Among 11 crystals of three elements, I searched for the one whose band gap is 1.302 eV, with a tolerance of 0.080 eV. I calculated the band gap for each candidate in turn using HSE06@PBE in GPAW. For the geometry of each crystal I used structures relaxed earlier with rVV10.

The candidates and their known mean atomic mass are given in the following table.

```json
[
  {"candidate": "WTeSe (P6_3mc)", "mean atomic mass (u)": 130},
  {"candidate": "CdGe2Br6 (P-3m1)", "mean atomic mass (u)": 82},
  {"candidate": "WMoSe4 (P-6m2)", "mean atomic mass (u)": 99},
  {"candidate": "GeSnO2 (P4/nmm)", "mean atomic mass (u)": 56},
  {"candidate": "Pb2SeS (Amm2)", "mean atomic mass (u)": 131},
  {"candidate": "ZnWO4 (C2/c)", "mean atomic mass (u)": 52},
  {"candidate": "Sn2SeS (Pmn2_1)", "mean atomic mass (u)": 87},
  {"candidate": "Pb2SeS (P4mm)", "mean atomic mass (u)": 131},
  {"candidate": "ZnGe3O4 (Pmm2)", "mean atomic mass (u)": 43},
  {"candidate": "WMo3Te8 (Pmm2)", "mean atomic mass (u)": 124},
  {"candidate": "W2TeSe3 (P-3m1)", "mean atomic mass (u)": 122}
]
```

I chose the next candidate based on earlier results for crystals of three elements, where a higher mean atomic mass usually comes with a smaller band gap.

I began the search with W2TeSe3 and obtained 1.087 eV. This was too low, so I chose a crystal with a lower mean atomic mass next: WMoSe4, whose mean atomic mass is 99 u. It gave 1.309 eV. I took this crystal as the answer, having made two runs.